Finding the strain along [1-100] under uniaxial stress that gives AlGaInSb3 (P3m1) the wanted density

Goal: find the strain along [1-100] under uniaxial stress that brings the density of AlGaInSb3 (P3m1) to 5.24 g/cm³ within 0.01 g/cm³, using PET-MAD-S 1.6+D3(BJ) calculations in UPET. Runs are available only at -2, -1, 0, +1 and +2 %.

At 0 % the result is 5.22 g/cm³. Status: the value is too low. From physics, stretching a crystal usually lowers its density. I therefore ran -2 % next, which returned 5.27 g/cm³. From the last two runs, a linear estimate points to about -0.8 %, so I chose -1 % as the nearest available setting. It gives 5.24 g/cm³. The result is within tolerance of the target, so no further runs are needed. Total: three runs.

The complete run log, in order of execution, is as follows.

| strain (%) | density (g/cm³) |
|---|---|
| 0 | 5.22 |
| -2 | 5.27 |
| -1 | 5.24 |